Calculations with MACE-MPA-0+D3(BJ) in MACE 0.3.16 were used to find the biaxial strain in the (001) plane that brings the volume per atom of WMo3Te2Se3S3 (Pm) to 21.9 Å³ within 0.1 Å³. The computed settings are restricted to 0, +1.5, +3 and +4.5 %.

The first run, at 0 %, gives 20.7 Å³. The value obtained so far is too low, and stretching a crystal usually gives it more volume. The search therefore moved to +3 %, where the result is 21.6 Å³. A straight line through the last two runs reaches the target at about +4.0 %. The nearest available setting is +4.5 %, which gives 22.0 Å³. The deviation from the target of 21.9 Å³ is within the tolerance, and the search ends after three runs.